### Screening crystals of four elements by Debye temperature

Which of 9 crystals of four elements has a Debye temperature of 167.2 K, within 10.0 K? Candidates are calculated one by one with LDA in VASP 6.6.1.

Earlier calculations supply mean nearest-neighbour distance for all candidates, listed below.

```
candidate   structure  mean nearest-neighbour distance (Å)
Mg2CdHg2S5      I-4m2                               2.4665
Mg4TeSe2S        Amm2                               2.5157
GaB2SbAs2        P3m1                               2.1844
La2YAlO6          R-3                               2.0281
GaInAg2Te4        I-4                               2.6631
Mg6SiTe2C       Fm-3m                               2.4243
Li2ZrMoO6         R-3                               1.9285
CsKMgSe2        P-4m2                               2.9342
Na2TaNbO6          R3                               2.0017
```

Earlier results for crystals of four elements show that a larger mean nearest-neighbour distance mostly comes with a lower Debye temperature. This guides the choice of candidate.

The first crystal calculated is GaInAg2Te4, with a Debye temperature of 180.5 K. The result is above target, so CsKMgSe2, with a larger mean nearest-neighbour distance of 2.9342 Å, is next. It gives 170.9 K. The result is close enough to 167.2 K, so this crystal is the one. Search finished.